### Biaxial strain in the (001) plane as a control on the mean nearest-neighbour distance of GaInAs2 (Cm)

This search targets a mean nearest-neighbour distance of 2.486 Å, within 0.001 Å, for GaInAs2 (Cm). The variable is the biaxial strain in the (001) plane, and PBEsol calculations in VASP supply each value. We restrict the runs to -3, -2, -1 and 0 %, and no intermediate settings are computed.

Starting at 0 %, we find 2.494 Å.

The search now has a value that is too high. Because stretching a crystal usually moves its atoms apart, it turns to -1 %, and this run produces 2.486 Å.

The value now falls within the tolerance, which ends the search after two runs.